Among 13 crystals of the Cu3Au type that contain oxygen, one with a density of 5.5 g/cm³ within 0.4 g/cm³ is sought. PBE calculations in the unnamed code, one candidate at a time. Candidates and their known mean atomic mass:

| candidate | mean atomic mass (u) |
|---|---|
| SnO3 | 42 |
| W3O | 142 |
| PbO3 | 64 |
| Sr3O | 70 |
| Ba3O | 107 |
| Hf3O | 138 |
| Cd3O | 88 |
| ZnO3 | 28 |
| Si3O | 25 |
| In3O | 90 |
| Ga3O | 56 |
| Mg3O | 22 |
| CuO3 | 28 |

In earlier results for crystals of the Cu3Au type that contain oxygen, mean atomic masses and densities mostly rise together: a higher mean atomic mass usually means a higher density. This guides the choice. Si3O first. Its density comes out as 3.2 g/cm³. Since the target is undershot, the next candidate is Ga3O, whose mean atomic mass is higher at 56 u, and it returns 5.8 g/cm³. Close enough to 5.5 g/cm³, so this is the crystal sought.